This section finds the pressure that gives InN (wurtzite) a density of 6.912 g/cm³, within 0.040 g/cm³. All runs used MACE-MPA-0 as implemented in MACE. Only 0, 5, 10, 15 and 20 GPa are available as settings for the runs.

The first run, at 0 GPa, gives 6.615 g/cm³. It is known that pressure raises the density. The result so far was too low, so the next setting was 10 GPa. This gave 7.120 g/cm³. A straight line through the last two runs reaches the target at about 5.9 GPa. The nearest available setting is 5 GPa, which gives 6.886 g/cm³. The search stops here, since the result matches 6.912 g/cm³ within the tolerance.